## Target lattice parameter a of AlBP2 (P-4m2): determination of the pressure

At which pressure does the lattice parameter a of AlBP2 (P-4m2) reach 3.3205 Å, within 0.0090 Å? Calculations with PBE+D3(BJ) in VASP 6.6.1 answer this. Runs can be performed at 0, 5, 10, 15 and 20 GPa and at no other setting.

The first run, at 10 GPa, gives 3.3623 Å.

So far the value is too high, and pressure usually shortens the lattice parameters. This points to 15 GPa, which gives 3.3225 Å.

This meets the target within the tolerance, and no further runs are needed.